# Selecting from crystals of three elements by transverse speed of sound

The search covers 15 crystals of three elements and looks for a transverse speed of sound of 5.73 km/s ± 0.20 km/s. Each candidate gets its own PET-OMAD-S calculation in UPET 0.3.1.

The table lists the volume per atom of every candidate, taken from earlier calculations.

| candidate | volume per atom (Å³) |
|---|---|
| NbAlRu2 (P4/mmm) | 14.4 |
| Mg3CdTe4 (Pm) | 33.6 |
| Pd2SnBi (P-6m2) | 20.9 |
| ZrSi5C6 (R3) | 11.2 |
| ScTi2N3 (Immm) | 9.8 |
| NbV2Si6 (C222) | 13.1 |
| MgSiSe3 (R-3) | 20.9 |
| Ni2NF (P-4m2) | 10.0 |
| InAu2Pd (P3m1) | 17.6 |
| SrCd2Si2 (I4/mmm) | 21.7 |
| HfTa3C4 (P4/mmm) | 11.2 |
| Ge2SeS (P4/mmm) | 20.3 |
| AlCu2Ag (Pm) | 13.6 |
| Si4GeC (P3m1) | 17.0 |
| Y3ZrB8 (P6/mmm) | 11.3 |

The choice follows a trend seen in earlier results for crystals of three elements. Those with a larger volume per atom mostly have a lower transverse speed of sound.

1. The search begins with SrCd2Si2, whose transverse speed of sound is 2.19 km/s.
2. The result falls short of the target. We move to a smaller volume per atom and pick ScTi2N3 (9.8 Å³), which gives 5.79 km/s.

This crystal meets the target of 5.73 km/s. The search ends after two runs.